A crystal with a chosen minimum direct gap from among films that contain bismuth

Using the unnamed code with r2SCAN, we calculate the minimum direct gap of 10 films that contain bismuth, one at a time, until one reaches 2.116 eV within 0.100 eV.

Earlier calculations give the mean nearest-neighbour distance of each candidate, listed below.

| candidate | crystal structure | film | mean nearest-neighbour distance (Å) |
|---|---|---|---|
| Sr2Ca2Bi2O(100) | Imm2 | 4.8 Å | 2.70 |
| ZrCoBi(110) | half-Heusler | 4.4 Å | 2.40 |
| NaBiS2(11-20) | R-3m | 4.0 Å | 2.57 |
| Bi2SO2(001) | Pnnm | 7.6 Å | 2.27 |
| NbBiO4(110) | Cmc2_1 | 7.6 Å | 1.97 |
| Sr2Ca2BiSbO(100) | I4mm | 9.5 Å | 2.73 |
| GaBiTeO6(11-20) | P312 | 7.8 Å | 1.92 |
| Ga4CdBi4S(010) | R3m | 8.9 Å | 2.62 |
| KBiS2(10-10) | R-3m | 7.2 Å | 2.68 |
| LaBiTeO2(100) | I4mm | 8.1 Å | 2.38 |

In earlier results for films that contain bismuth, candidates with a larger mean nearest-neighbour distance were mostly those with a smaller minimum direct gap. This informs which one we try next. The first result, for KBiS2(10-10), is 0.322 eV. Since the value falls short, we try Bi2SO2(001), whose mean nearest-neighbour distance is smaller at 2.27 Å. It gives 2.068 eV. This crystal is the one we were looking for, and the search ends here after two runs.